### Searching crystals of two elements for a target volume per atom

Looking among 15 crystals of two elements for a volume per atom of 18.95 Å³ within 1.00 Å³. Volume per atom is calculated for one candidate at a time, with PBE in the unnamed plane-wave code.

Known mean atomic mass of the candidates:

| candidate | structure | mean atomic mass (u) |
|---|---|---|
| RbHg | P6/mmm | 143 |
| Ta4Ge | I4/m | 159 |
| Si3B | Cu3Au type | 24 |
| Be2Ge | P3_121 | 30 |
| Al2Pt | P6_3/mmc | 83 |
| SrAg3 | Pmm2 | 103 |
| Al2Co | P6/mmm | 38 |
| PtGe | CsCl type | 134 |
| ZnRe | CsCl type | 126 |
| FeNi3 | I4/mmm | 58 |
| GaMo | WC type | 83 |
| Al4Ni | I4/m | 33 |
| Ni2Os | P6/mmm | 103 |
| CuH2 | I4/mmm | 22 |
| K3Te2 | R-3c | 74 |

For crystals of two elements, earlier results link a higher mean atomic mass mostly to a larger volume per atom, which guides the next choice.

Run 1 is Be2Ge, with volume per atom at 13.40 Å³.

The result is too low, so Al2Co follows, its mean atomic mass higher at 38 u. Result 15.84 Å³.

That is too low, so the next candidate has a higher mean atomic mass: FeNi3, with 58 u. It gives 11.11 Å³.

The result for FeNi3 goes the wrong way. Mean atomic mass does not decide everything. Search goes on. To bring the result up, Al2Pt was taken next, as its mean atomic mass of 83 u is higher. It gave 19.29 Å³.

That meets the target. The search ends with this crystal after four runs.